For WSe2 (P6_3/mmc), the density should come to 9.55 g/cm³, within 0.02 g/cm³. Calculations with LDA in SIESTA determine the biaxial strain in the (0001) plane needed. Calculations are available only at the following settings: 0, +1, +2 and +3 %.

The first run, at +3 %, gives 9.26 g/cm³. So far the result is too low. It is known that stretching a crystal usually lowers its density. The search therefore continues with +2 % and obtains 9.39 g/cm³. Drawing a straight line through the last two results puts the target near +0.8 %. At the nearest setting, +1 %, the result is 9.54 g/cm³. With this value inside the tolerance, no further runs are needed.